Identifying a crystal with a given volume per atom among crystals of space group Pmm2 that contain chlorine

We sought to identify which of 9 crystals of space group Pmm2 that contain chlorine has a volume per atom of 38.3 Å³, to within 0.8 Å³, by calculating the volume per atom of one candidate at a time with PET-MAD-S 1.6+D3(BJ) in UPET 0.3.1. The following table gives the known mean atomic mass of each candidate.

| candidate | mean atomic mass (u) |
|---|---|
| In2BrClO2 | 62.8 |
| Cs2Ba2Br3Cl3 | 88.7 |
| ZrSnN2Cl2 | 51.5 |
| Ti2BrN2Cl | 39.9 |
| ZrTiN2Cl2 | 39.7 |
| Cs2Sn2Br3Cl3 | 84.9 |
| Cs2Ca2Br3Cl3 | 69.2 |
| Al2Se2BrCl | 54.5 |
| Cs2Cd2Br3Cl3 | 83.7 |

For crystals of space group Pmm2 that contain chlorine, previous calculations indicate that those with a higher mean atomic mass mostly also have a larger volume per atom, and the next candidate was chosen on this basis.

The initial candidate was In2BrClO2, whose volume per atom came out at 20.2 Å³. The result lies below the target. The next candidate, Cs2Ba2Br3Cl3, has a higher mean atomic mass (88.7 u) and gave 44.9 Å³. Fitting a straight line to the last two results suggests a mean atomic mass of roughly 81.8 u. Cs2Cd2Br3Cl3, at 83.7 u, is the closest of the candidates left and gave 30.9 Å³. Linear estimation from the two most recent results points to a mean atomic mass of about 86.3 u. Among the remaining crystals, Cs2Sn2Br3Cl3, with 84.9 u, is closest and gave 36.4 Å³. On the basis of the results obtained so far and the rule that guided the search, the sought crystal should have a mean atomic mass between 84.9 u and 88.7 u. None of the untried candidates falls within this range. The closest value found was that of Cs2Sn2Br3Cl3, at 36.4 Å³.